Task: find the share of Ta replaced by Mn that brings the lattice parameter a of Ta (bcc) to 3.3084 Å (tolerance 0.0030 Å). Method: MACE-MPA-0, program: MACE. Only the following settings are available for calculation: 0, 3.12, 6.25 and 12.5 %.

Starting at 0 % gives 3.3186 Å. The first run, made at the end of the available range, gave too high a value. This leaves the settings on one side only. Of these, 3.12 % is next, and it yields 3.3026 Å. No setting meets the tolerance. The target 3.3084 Å lies between the results for 0 % and 3.12 %, which are neighbours, but neither result is close enough. The closest is 3.12 %, with 3.3026 Å. A straight line between the two results reaches the target at about 2.0 %.